Progress on a search of crystals of space group F-43m that contain oxygen by band gap

Which of the 10 crystals of space group F-43m that contain oxygen reaches a band gap of 2.240 eV, within 0.100 eV? We answer this by calculating candidates one at a time with AM05 in Quantum ESPRESSO. The crystal structures were relaxed beforehand with PBEsol, a different method from the one used for these values.

For each candidate we already know the mean atomic mass, as shown below.

| candidate | mean atomic mass (u) |
|---|---|
| CaTiPbBiO6 | 60.01 |
| CaScPbBiO6 | 59.72 |
| BaZrNbPbO6 | 62.47 |
| BaSrZrNbO6 | 50.51 |
| MgGa4CdO8 | 38.83 |
| MgAl4CdO8 | 26.62 |
| CaAlPbBiO6 | 57.92 |
| CaRuPbBiO6 | 65.33 |
| MnIn4FeO8 | 49.86 |
| MgZnAl4O8 | 23.26 |

Within crystals of space group F-43m that contain oxygen, earlier results link a higher mean atomic mass to a smaller band gap in most cases. This relation shapes the choice of candidates. The first candidate is CaRuPbBiO6, and its band gap comes out as 0.000 eV. The target lies higher, so we went to a crystal with a lower mean atomic mass: MnIn4FeO8, at 49.86 u, which gives 0.000 eV. This falls short of the target. A candidate with a lower mean atomic mass is needed, and MgZnAl4O8, with a mean atomic mass of 23.26 u, gives 4.435 eV. A straight line through the last two results puts the target at a mean atomic mass of about 36.43 u. Of the remaining candidates, MgGa4CdO8 (38.83 u) comes nearest, and it gives 2.303 eV. That matches the target of 2.240 eV within the tolerance, and the search ends after four runs.